Picking from crystals of two elements the crystal closest to a target Debye temperature

We look among 16 crystals of two elements for one whose Debye temperature is 155.56 K, to within 10.00 K. Each candidate is calculated separately with SevenNet-0 in SevenNet.

From earlier calculations, the volume per atom of each candidate is already known:

| candidate | structure | volume per atom (Å³) |
|---|---|---|
| Ag2F | CdI2 type | 15.60 |
| As3N5 | Imm2 | 12.02 |
| Hf2P | P-62m | 18.03 |
| Tl2O3 | R-3c | 15.07 |
| Si9Sn | I-4 | 21.48 |
| Zr2V | P-6m2 | 20.21 |
| Si2Sn3 | Cm | 29.20 |
| ScPd3 | Cu3Au type | 16.18 |
| WSi2 | I4/mmm | 13.70 |
| Ta2Co | I4/mcm | 15.61 |
| InP | zinc blende | 26.43 |
| Al2Co5 | R-3m | 11.42 |
| YPb3 | Cu3Au type | 29.26 |
| CoSi2 | fluorite | 12.85 |
| Ge3Sn5 | P-43m | 31.78 |
| Ni5Cu3 | R-3m | 11.06 |

Among crystals of two elements, a larger volume per atom has mostly gone with a lower Debye temperature in earlier results, so the search uses that.

1. We start with Al2Co5, which gives 409.76 K.
2. Since that is too high, we pick a crystal with a larger volume per atom, namely Si2Sn3 at 29.20 Å³. It gives 203.78 K.
3. Too high. So next a crystal with a larger volume per atom: Ge3Sn5, whose volume per atom is 31.78 Å³. It gives 156.55 K.

Ge3Sn5: 156.55 K, on target. In total, three runs.